The task is to find which of 13 crystals that contain zinc has a band gap of 4.13 eV, to within 0.20 eV. We work through the candidates one by one. The calculations use r2SCAN in VASP. The structures used here come from an earlier relaxation with LDA. We already know the mean atomic mass for all candidates. The table shows these values.

| candidate | mean atomic mass (u) |
|---|---|
| Mg6ZnCdS8 (Cmmm) | 36 |
| ZnPtSb2 (P-3m1) | 126 |
| MgZnGe2O6 (R3) | 33 |
| MgZn3CdS5 (R3m) | 49 |
| Mg2ZnO3 (P2_1/m) | 27 |
| La2ZnGaAg4 (R-3m) | 106 |
| Mg6ZnCdO8 (Cmmm) | 28 |
| ZnPbTeSe (P3m1) | 120 |
| Mg3Zn5O8 (Pm) | 33 |
| ZnCd2SeS2 (Cm) | 72 |
| Mg3Zn5S8 (Pm) | 41 |
| ZnNi (WC type) | 62 |
| MgZn4CdS6 (R3m) | 49 |

Earlier results for crystals that contain zinc show a trend. Those with a higher mean atomic mass mostly have a smaller band gap. I used this to choose the next candidate.

First we calculate MgZnGe2O6. It gives 3.91 eV.

That value is too low. We move to a lower mean atomic mass and take Mg6ZnCdO8, whose mean atomic mass is 28 u. The result is 2.64 eV.

Mg6ZnCdO8 did not behave as expected. Its result is further from the target. This shows that mean atomic mass is not the only factor. We keep searching. Since the result is too low, we look for a lower mean atomic mass. Mg2ZnO3 has 27 u. Its result is 4.09 eV.

The value is close enough to 4.13 eV. This crystal is the answer.